Search among crystals that contain boron for a specified minimum direct gap

The question addressed here is which of 11 crystals that contain boron reaches a minimum direct gap of 2.05 eV, with a tolerance of 0.20 eV. It is answered by calculating the minimum direct gap with r2SCAN+D3(BJ) in GPAW, candidate by candidate. The formation energy of each candidate is known from earlier calculations and is listed below.

| candidate | structure | formation energy (eV/atom) |
|---|---|---|
| InB3PN3 | Pmm2 | -0.1274 |
| LiBe2BO3F2 | R32 | -2.8812 |
| Al3BAs2P2 | P3m1 | -0.4017 |
| AlB4P2N3 | Cm | -0.5441 |
| ScB7N8 | Cm | -1.1997 |
| GaBPN | P-6m2 | -0.0994 |
| InB3As2N2 | Imm2 | 0.2735 |
| AlBSbAs | R3m | -0.0527 |
| CsBe2BO3F2 | R32 | -3.0201 |
| Al3B5N8 | Amm2 | -0.9879 |
| Al3BAs4 | P-43m | -0.3391 |

For crystals that contain boron, previous results show a tendency for the minimum direct gap to be smaller where the formation energy is higher. This is used to guide the search.

1. Calculated first, InB3PN3 gives a minimum direct gap of 0.45 eV.
2. Too low. The search turns to AlB4P2N3, whose formation energy of -0.5441 eV/atom is lower, and finds 1.95 eV.

This crystal therefore meets the target of 2.05 eV within the tolerance and is the one sought.